Which pressure brings the change in volume per atom of C (diamond) to -0.858 %, within 0.060 %, can be answered with PBEsol calculations in GPAW 26.7.0, and that is what was done here. Only 2, 4, 6 and 8 GPa are available as settings for the runs.

The search begins at 8 GPa, which gives -1.689 %.

The first run used the setting at the very end of the range, and its result was too low, so the search continued with the settings on the only side left, beginning with 4 GPa. It gave -0.864 %. This is close enough to the target of -0.858 %, and the search ends after two runs.